The task is to pick out, from 10 crystals of three elements, a crystal whose maximum atomic spin moment is 2.6 μB within 0.2 μB. Each candidate is calculated in turn with PBE+U, using VASP 6.6.1.

Here is the volume per atom of each candidate, as known from earlier calculations:

```json
[
  {"candidate": "YCoO3 (Pnma)", "volume per atom (Å³)": 10.47},
  {"candidate": "Gd3GaCo3 (Cmcm)", "volume per atom (Å³)": 19.52},
  {"candidate": "VCu4O4 (P-1)", "volume per atom (Å³)": 12.78},
  {"candidate": "CoRhF5 (C2/c)", "volume per atom (Å³)": 13.20},
  {"candidate": "Ca2Fe3O5 (C2/m)", "volume per atom (Å³)": 12.40},
  {"candidate": "Ni2Sn2O7 (Fd-3m)", "volume per atom (Å³)": 10.78},
  {"candidate": "MnCu2O3 (Pmmn)", "volume per atom (Å³)": 11.24},
  {"candidate": "Gd4CoPb8 (Pmm2)", "volume per atom (Å³)": 28.07},
  {"candidate": "Li14Co2O9 (P-3)", "volume per atom (Å³)": 9.28},
  {"candidate": "EuGa3Ir2 (Cmcm)", "volume per atom (Å³)": 19.07}
]
```

The choice was guided by earlier results for crystals of three elements, where those with a larger volume per atom mostly had a larger maximum atomic spin moment.

First came YCoO3. Its maximum atomic spin moment came out at 0.0 μB. The value is too low, so the next choice was Gd3GaCo3, whose volume per atom is larger at 19.52 Å³. It came out at 7.0 μB. Drawing a straight line through the last two results, the target should lie near a volume per atom of 13.83 Å³. The closest remaining candidate is CoRhF5 (13.20 Å³), which gave 2.8 μB. Since that is close enough to 2.6 μB, this crystal is the one the search was meant to find, and the search ends after three runs.